# Young's modulus among crystals of two elements

The question addressed here is which of 11 crystals of two elements has a Young's modulus of 83.1 GPa, within 6.0 GPa. The Young's modulus is calculated for one candidate at a time with CHGNet 0.3.0 in the chgnet package.

Earlier calculations provide the mean nearest-neighbour distance of each candidate, as listed in the following table.

| candidate | structure | mean nearest-neighbour distance (Å) |
|---|---|---|
| AlN | rock salt | 2.0325 |
| HfCo2 | cubic Laves | 2.5675 |
| ZnPt3 | Cu3Au type | 2.7815 |
| Fe3Ge | Cu3Au type | 2.5463 |
| Ta3Mo | P4/mmm | 2.8391 |
| NbB2 | P6/mmm | 2.0154 |
| Ni3Sb | Cu3Au type | 2.6338 |
| MnF2 | rutile | 2.1425 |
| WN | WC type | 2.2089 |
| Fe3Sn | Cu3Au type | 2.7013 |
| YMg | CsCl type | 3.2934 |

The choice of candidates rests on earlier findings for crystals of two elements, according to which their mean nearest-neighbour distances and Young's moduli mostly vary in opposite directions.

1. The initial candidate, AlN, gives a value of 336.9 GPa.
2. As the result is too high, YMg is chosen next, its mean nearest-neighbour distance of 3.2934 Å being larger. It produces 25.2 GPa.
3. The value lies below the target. The next candidate is therefore Ta3Mo, with a smaller mean nearest-neighbour distance of 2.8391 Å, and its calculation yields 76.4 GPa.
4. A linear estimate from the last two results puts the target near a mean nearest-neighbour distance of 2.7797 Å. Of the candidates still available, ZnPt3, at 2.7815 Å, is closest, and its calculation yields 82.5 GPa.

The result matches the target of 83.1 GPa, so this crystal is the one sought, found after four runs.